# Finding the strain along [0001] under uniaxial stress at which Zn2Cd5HgSe8 (P3m1) reaches a set uniaxial stress

The task is to find the strain along [0001] under uniaxial stress at which Zn2Cd5HgSe8 (P3m1) has a uniaxial stress of -1.1 GPa, within 0.1 GPa. The runs use SevenNet-l3i5+D3(BJ) in SevenNet 0.13.0. Runs can be done only at -2, -1, +1 and +2 %.

To begin, +2 % is tried, giving 1.2 GPa. Next step: +1 %, chosen because the value is too high and more stretching needs more tensile stress. This run gives 0.6 GPa. By a linear estimate from the last two runs, the target lies near -1.8 %. The closest setting available, -2 %, gives -1.1 GPa. This is within the tolerance, so the search ends here.